Which of 9 films that contain tin reaches a surface energy of 0.81 J/m², to within 0.04 J/m²? Candidates are calculated in turn with LDA in VASP 6.6.1.

Earlier calculations provide the mean nearest-neighbour distance of all candidates, as summarized below.

| candidate | crystal structure | film | mean nearest-neighbour distance (Å) |
|---|---|---|---|
| CoSn(10-10) | P6/mmm | 10.5 Å | 2.52 |
| LiCu2Sn(10-10) | P6_3/mmc | 3.6 Å | 2.43 |
| Ni3Sn4(001) | C2/m | 14.9 Å | 2.52 |
| ZrHfNi2Sn2(11-20) | R3m | 4.2 Å | 2.44 |
| Si2Sn(110) | I4_1/amd | 7.0 Å | 2.48 |
| LiAuSn2(10-10) | P-3m1 | 11.2 Å | 2.64 |
| CuAuSn2(010) | Pnnm | 3.6 Å | 2.60 |
| HfSnO4(100) | Cmmm | 10.1 Å | 2.00 |
| HfSnS3(010) | Pnma | 5.5 Å | 2.44 |

Earlier results for films that contain tin show that those with a larger mean nearest-neighbour distance mostly have a lower surface energy, and this guides the choice of candidates.

LiCu2Sn(10-10) comes first and gives 1.60 J/m². The next candidate, LiAuSn2(10-10), has a larger mean nearest-neighbour distance of 2.64 Å, chosen because the last result was too high. Its result is 0.79 J/m². This crystal is the one sought, which ends the search after two runs.